# Which of the crystals of space group R3m had the wanted minimum direct gap

We looked among 11 crystals of space group R3m for one whose minimum direct gap came to 2.9 eV, within 0.1 eV, calculating one candidate after another with PBEsol+SOC in GPAW. The calculations started from structures that had already been relaxed with PBEsol.

The known mean atomic mass of the candidates is shown in the following table.

```
candidate  mean atomic mass (u)
Li3SbTe3S                    70
NaNbO3                       33
GaAlN2                       31
KNbO3                        36
LiNbO3                       30
GeS                          52
Li3VTe3S                     61
ZrSiC2                       36
Li3NbTe3S                    66
BaTiO3                       47
GaAlP2                       40
```

This rule held for crystals of space group R3m in earlier results: those with a higher mean atomic mass mostly had a smaller minimum direct gap. It shaped the order of the search.

Li3SbTe3S was calculated first. Its minimum direct gap came to 0.3 eV. That was too low, so the next candidate had a lower mean atomic mass: KNbO3, with 36 u. It gave 2.9 eV. This was the crystal in question, since its value lay within the tolerance of the target.